The mean nearest-neighbour distance of AlGa3In2As6 (Cm) is to be brought to 2.5203 Å, within 0.0080 Å, by choosing the share of As replaced by Sb. Calculations use MACE-MPA-0+D3(BJ) in MACE. Only the settings 0, 33.3, 50, 83.3 and 100 % are available for calculation.

Run 1 is at 50 % and gives 2.5440 Å.
Too high a value results. A second run at 0 % is made to find the direction and gives 2.4886 Å.
From a straight line through the last two results, the target lies at about 29 %. The next run is at 33.3 % and gives 2.5228 Å.
This is within the tolerance. The search is complete.